Which of 8 crystals that contain germanium has a band gap of 1.3 eV, within 0.1 eV? We answer this by calculating one candidate at a time with PBE in FLEUR. All structures come from a preceding relaxation carried out with PBE+D3(BJ).

Each candidate is listed below with its mean atomic mass, which is known in advance.

\begin{tabular}{lrr}
\hline
candidate & structure & mean atomic mass (u) \\
\hline
GeSnSe4 & P2/m & 85 \\
GeSe2 & Ibam & 77 \\
GeSnSe4 & C2/m & 85 \\
GeSnSe2S2 & P2/m & 69 \\
GeSeS & P3m1 & 61 \\
Ni2Pt3Si3Ge2 & Cmmm & 93 \\
GeSeS & Ima2 & 61 \\
GeSiC2 & P-6m2 & 31 \\
\hline
\end{tabular}

Among crystals that contain germanium, a higher mean atomic mass mostly goes with a smaller band gap, as earlier results show. We use this to choose which candidate to calculate.

We start with GeSnSe4 (C2/m) and obtain a band gap of 0.0 eV. We are below the target and go to a lower mean atomic mass: the calculation for GeSiC2, with a mean atomic mass of 31 u, yields 1.3 eV. That meets the target of 1.3 eV, so the search stops with this crystal.